To find a crystal among 9 crystals that contain phosphorus with an effective hole mass of 0.39 mₑ (within 0.03 mₑ), candidates were calculated one after another at the PBE level using Quantum ESPRESSO. The band gap of each candidate is known from earlier calculations and is listed in the following table.

```
candidate      structure  band gap (eV)
Ga3In2As2P3           Cm           0.46
Al2Ga3AsP4           R3m           1.33
GaIn2P3               Cc           0.78
Ca2SbPO6           Fm-3m           2.05
Ag3PO4              C2/c           0.47
Al4Sb2AsP            R3m           0.40
AlP          zinc blende           1.63
Al7Sb4P3              C2           1.20
Al7As5P2             R3m           1.42
```

Earlier results for crystals that contain phosphorus show that those with a larger band gap mostly have a larger effective hole mass. This guides the choice among the candidates.

1. For the first candidate, GaIn2P3, the calculation gives 0.17 mₑ.
2. As the result is too low, Al2Ga3AsP4 was taken next because of its larger band gap, 1.33 eV, and it gives 0.23 mₑ.
3. Since the result falls short of the target, we moved to a larger band gap and calculated AlP (1.63 eV), obtaining 0.35 mₑ.
4. With the result below the target, we turned to Ca2SbPO6, whose band gap of 2.05 eV is larger, and found 0.81 mₑ.

The search therefore concludes without finding a suitable crystal. According to the guiding rule and the values obtained so far, the band gap of the wanted crystal should lie between 1.63 eV and 2.05 eV, but every untried candidate lies outside this window. The nearest value, 0.35 mₑ, was found for AlP.